## Finding the biaxial strain in the (001) plane that gives MnSb2S4 (C2/m) a target volume per atom

The question is at which biaxial strain in the (001) plane the volume per atom of MnSb2S4 (C2/m) reaches 23.46 Å³, within 0.02 Å³. This is answered by calculations with r2SCAN+rVV10 in VASP. Only a fixed set of settings can be used for the runs, namely -1.5, -0.75, 0, +0.75 and +1.5 %.

The first run, at -0.75 %, gives 23.35 Å³.

The value so far is too low. Since stretching a crystal usually gives it more volume, the next run uses 0 %, which gives 23.45 Å³. The result is close enough to the target of 23.46 Å³, and two runs were needed in total.